Which of the crystals of space group I-42d meets a target density

This search looks for a density of 3.53 g/cm³, within 0.10 g/cm³, among 13 crystals of space group I-42d, calculating one candidate at a time with PET-OMat-S+D3(BJ) in UPET.

The candidates and their known mean atomic masses:

| candidate | mean atomic mass (u) |
|---|---|
| AlCuS2 | 38.66 |
| LiGaS2 | 35.20 |
| InAgSe2 | 95.16 |
| AgBS2 | 45.70 |
| BeSiN2 | 16.28 |
| MgCdTe2 | 97.98 |
| Zn2TeSe | 84.33 |
| NaPN2 | 20.49 |
| AlAuTe2 | 119.79 |
| ZnSnAs2 | 83.48 |
| AlCuTe2 | 86.43 |
| In2AsP | 83.88 |
| MgSiAs2 | 50.56 |

Within crystals of space group I-42d, earlier results indicate that the density is mostly higher where the mean atomic mass is higher. This guides which candidate comes next.

1. Candidate one is NaPN2, at 3.19 g/cm³.
2. A higher mean atomic mass should raise the result, so LiGaS2 (35.20 u) follows and gives 3.00 g/cm³.
3. The value of LiGaS2 went the wrong way, so the mean atomic mass does not settle the result on its own. The search continues. Since the result lies below the target, MgSiAs2 comes next, with a higher mean atomic mass of 50.56 u. Its value is 3.62 g/cm³.

With this result, the crystal sought is found after three runs.